The question addressed by these PBEsol calculations in VASP is at which pressure the lattice parameter c of VWO5 (I4mm) equals 8.54 Å, within a tolerance of 0.02 Å. Runs can be performed at 0, 2.5, 5 and 7.5 GPa, and at no settings in between.

The search begins at 2.5 GPa, with a result of 8.80 Å. At this point the result is too high. It is known that pressure usually shortens the lattice parameters. This points the search toward 7.5 GPa, where the value is 8.55 Å. Since this falls within the tolerance, the search is finished.